Target: a band gap of 4.637 eV, within 0.200 eV. Candidates: 11 crystals that contain silicon. Each is calculated in turn with PBEsol+D3 in GPAW. Structures were not relaxed in this step. They had been relaxed beforehand with PBE.

The following table gives each candidate with its mean atomic mass, known beforehand.

```
candidate,structure,mean atomic mass (u)
SiGe4SnN8,P1,39.24
SrZn2Si2,Imm2,54.91
LiAlSiGeO6,C2,23.06
Si4SnC5,P3m1,29.11
Li2Al2Si3GeO12,P1,20.84
CaGa2Si2,I4/mmm,47.14
SiGe2Pb3,P3m1,132.49
Si3GeO8,C2,23.74
SiGeO4,P2_1/c,27.45
SiO2,C2/c,20.03
SnSiO4,Cmmm,35.13
```

Guide for the search: earlier results for crystals that contain silicon. In these, the band gap is mostly smaller where the mean atomic mass is higher.

1. First, SiGe4SnN8 is tried. Its band gap is 1.288 eV.
2. The last result is too low. A crystal with a lower mean atomic mass is next. This is SiO2, with a mean atomic mass of 20.03 u. It gives 5.603 eV.
3. A linear estimate from the last two results gives a mean atomic mass of about 24.33 u. The closest remaining candidate is Si3GeO8, with 23.74 u. Its result is 4.643 eV.

This crystal is the one sought. The search ends after three runs.